Using SevenNet-0 in SevenNet, we look for the share of Cl replaced by I that brings the density of Cs2HgPdCl6 (I4/mmm) to 4.5 g/cm³, with a tolerance of 0.1 g/cm³. The available settings are limited to 0, 16.7, 50, 83.3 and 100 %.

Starting at 83.3 %, the result is 4.8 g/cm³.

Too high so far. To see which way the value moves, we make a second run at 50 %, which gives 4.5 g/cm³.

This is close enough to the target, and no further runs are needed.